# Screening crystals that contain scandium for a target elastic constant C11

Which of 15 crystals that contain scandium reaches an elastic constant C11 of 320.9 GPa, within 10.0 GPa? To answer this, I computed the elastic constant C11 of one candidate at a time with PBEsol in VASP. The following table gives the previously calculated mean nearest-neighbour distance for each candidate.

```
candidate      structure  mean nearest-neighbour distance (Å)
ScAlN2               R3m                               1.9479
ScAuSi      half-Heusler                               2.6492
ScAgS2              P3m1                               2.4765
ScB2C2            P4/mbm                               1.7065
ScNi2Sn          Heusler                               2.6748
Sc3Zn2GaO8          R-3m                               2.0184
YScN2              P-4m2                               2.1513
ScAl3N4            Pm-3m                               2.0939
ScAl2InSe6            R3                               2.5749
ScNi2Ge2          I4/mmm                               2.4398
YScGa2N4            R-3m                               2.2067
Sc3AlN4           P4/mmm                               2.1199
ScAlO3               R3m                               1.9107
ScAl2InN4           R-3m                               2.1238
LiSc2Rh          Heusler                               2.8083
```

Within crystals that contain scandium, earlier calculations show that the elastic constant C11 mostly moves against the mean nearest-neighbour distance, such that a larger mean nearest-neighbour distance means a lower elastic constant C11. The search followed this trend. The search opened with YScN2, which yielded 197.7 GPa. The result lies below the target, which calls for a smaller mean nearest-neighbour distance. I took ScAlO3, at 1.9107 Å, and its calculation gave 321.5 GPa. This crystal is therefore the one I was looking for.